Worked exercise: using PET-MAD-S 1.6 in UPET, determine the biaxial strain in the (110) plane for which the strain normal to the plane of TaCu3S4 (P-43m) equals −2.08 % to within 0.20 %. Only the settings -3, -1.5, +1.5 and +3 % can be computed. Intermediate values are not available.

At +1.5 % the calculation gives −1.03 %.

Our value is too high at this stage. Since a crystal that is stretched in a plane usually gets thinner across it, the next setting to try is +3 %, and it gives −2.01 %.

This lies within the tolerance, so we are finished after two runs.